# A crystal with the wanted minimum direct gap, picked from crystals that contain nitrogen

Looking for a minimum direct gap of 2.705 eV within 0.100 eV among 13 crystals that contain nitrogen, calculating one candidate at a time with r2SCAN in the unnamed code.

Each candidate's mean nearest-neighbour distance is known from previous calculations and listed below.

| candidate | structure | mean nearest-neighbour distance (Å) |
|---|---|---|
| Si5SnN8 | Pm | 1.7477 |
| Sc2AlN3 | C2/c | 2.1270 |
| Cu3N | ReO3 type | 1.8934 |
| Sc3InN4 | Pmm2 | 2.1393 |
| YIn4N5 | I4/mmm | 2.2934 |
| Sc2AlN3 | Immm | 2.1290 |
| V3Ga3N8 | P-6 | 1.7877 |
| InN | rock salt | 2.3276 |
| ScIn5N6 | P3m1 | 2.1445 |
| AgCSN | R3m | 1.5445 |
| TiSi2Ge3N8 | Pm | 1.7817 |
| Sc5InN6 | P2/m | 2.2397 |
| SiCN2 | Pmn2_1 | 1.5368 |

Earlier work on crystals that contain nitrogen suggests a rule of thumb: where the mean nearest-neighbour distance is larger, the minimum direct gap is mostly smaller. We follow it here.

V3Ga3N8 goes first and gives 0.766 eV.

That falls short. Trying a smaller mean nearest-neighbour distance with SiCN2 (1.5368 Å) gives 2.671 eV.

That matches 2.705 eV within the tolerance, so this is our crystal.